To find the biaxial strain in the (110) plane at which HgTe (zinc blende) has a volume per atom of 35.51 Å³, within 0.06 Å³, a series of r2SCAN calculations was run in GPAW. Runs can be performed at -3, -2, -1 and 0 %, and at no settings in between.

The search begins at -2 %, with a result of 34.78 Å³. At this point the result is too low. It is known that stretching a crystal usually gives it more volume. This points the search toward -1 %, where the value is 35.16 Å³. From the last two runs, a linear estimate puts the target at about -0.1 %. The closest setting available is 0 %, and there the result is 35.53 Å³. This is within the tolerance of the target, so the search ends here.

All runs are collected in the following table in the order in which they were carried out.

| strain (%) | volume per atom (Å³) |
|---|---|
| -2 | 34.78 |
| -1 | 35.16 |
| 0 | 35.53 |